At what strain along [0001] under uniaxial stress does the transverse strain of In2AsP (R3m) reach −0.277 %, within 0.030 %? This is determined by calculations with PET-MAD-S 1.6+D3(BJ) in UPET. Only the settings -1, -0.5, +0.5 and +1 % are available for runs.

The first run, at +0.5 %, gives −0.146 %. The value obtained is too high. Physically, a crystal that is stretched in one direction usually shrinks across it. The search accordingly proceeds to +1 %, with a result of −0.270 %. Since this is within the tolerance, the search is closed, having taken two runs in total.